The biaxial strain in the (100) plane is sought at which the volume per atom of Ti2Fe4SnC (P4/mmm) reaches 10.832 Å³, within 0.020 Å³. This is answered by calculations with LDA in the unnamed plane-wave code. Calculations can be carried out at -3.6, -2.4, -1.2 and 0 %, and at no other settings.

First, -3.6 % is tried. It gives 10.700 Å³. The present value is too low. The side to search is set by a known relation: stretching a crystal usually gives it more volume. Accordingly -1.2 % is used. It yields 10.979 Å³. From a linear estimate, the target is expected near -2.5 %. So -2.4 % is used, as the closest setting. The result is 10.841 Å³. The target of 10.832 Å³ is therefore reached within the tolerance. The search stops here.